# Selecting among crystals of space group Pm that contain nitrogen by effective hole mass

Calculations with PBEsol in VASP 6.6.1 are used to find, among 9 crystals of space group Pm that contain nitrogen, one whose effective hole mass is 1.5 mₑ within 0.1 mₑ. Candidates are taken one at a time.

Previous calculations give the minimum direct gap for each of the candidates. These values are set out in the table that follows.

```
candidate,minimum direct gap (eV)
YScAl2N4,2.661
Y3Sc2InN6,0.498
Zn6WMoN8,2.538
ZnAl2SnN4,0.781
Al3Ga2In3N8,1.111
Si2Ge3SnN8,2.150
Cu2SeC2SN2,2.076
Ag2SeC2SN2,2.278
Au2SeC2SN2,2.250
```

For crystals of space group Pm that contain nitrogen, previous results indicate that the minimum direct gap and the effective hole mass tend to rise together, a larger minimum direct gap mostly accompanying a larger effective hole mass. The next candidate is chosen with this in mind.

1. Beginning with Cu2SeC2SN2, the result is 0.5 mₑ.
2. The value is too low. A crystal with a larger minimum direct gap is taken next, YScAl2N4 (2.661 eV), and gives 1.8 mₑ.
3. A linear estimate based on the last two results puts the required minimum direct gap at about 2.526 eV. The nearest candidate left is Zn6WMoN8, with 2.538 eV, and the calculation gives 1.4 mₑ.

This is the crystal sought, as its value is close enough to 1.5 mₑ.